## Choice of the thickness of a film with (11-20) faces for a wanted surface energy in MgGeN2 (P3m1)

The task is set for MgGeN2 (P3m1). At which thickness of a film with (11-20) faces does its surface energy come to 1.157 J/m², within 0.005 J/m²? Calculations with r2SCAN in the unnamed code are used to answer this. No settings other than 6.4, 9.6, 12.8 and 16 Å can be used for the runs.

The search is started at 12.8 Å. The result is 1.174 J/m².

The value is too high. Which way to go cannot be told from one run. A second run at 16 Å gives 1.160 J/m². This lies within the tolerance of the target. The search is finished after two runs.